Here, 10 films that contain indium are candidates. One of them should have a surface energy of 0.72 J/m², within 0.06 J/m². The candidates are calculated one by one with PBEsol, using Quantum ESPRESSO.

Earlier calculations give the following values of mean nearest-neighbour distance for the candidates.

| candidate | crystal structure | film | mean nearest-neighbour distance (Å) |
|---|---|---|---|
| AlIn2As3(11-20) | P3m1 | 8.4 Å | 2.53 |
| InAlN2(11-20) | R3m | 9.9 Å | 1.92 |
| Li5In4(0001) | P-3m1 | 8.8 Å | 2.85 |
| AlIn2Sb3(100) | I-4m2 | 4.5 Å | 2.71 |
| CsInTe3(010) | P2_1/c | 13.3 Å | 2.99 |
| YScInN3(100) | C2/m | 9.8 Å | 2.15 |
| InAgSeS(11-20) | R3m | 3.8 Å | 2.37 |
| TaInS2(11-20) | P-6m2 | 4.9 Å | 2.58 |
| InBr(010) | Cmcm | 18.1 Å | 2.98 |
| Ga2InAs2P(100) | I-4m2 | 6.1 Å | 2.45 |

For films that contain indium, earlier results indicate that a larger mean nearest-neighbour distance mostly goes with a lower surface energy. The candidates are chosen with this in mind.

For TaInS2(11-20), taken first, a surface energy of 1.27 J/m² is found.

This is too high. So a crystal with a larger mean nearest-neighbour distance is taken next: Li5In4(0001), with 2.85 Å. It gives 0.66 J/m².

The crystal sought has therefore been found.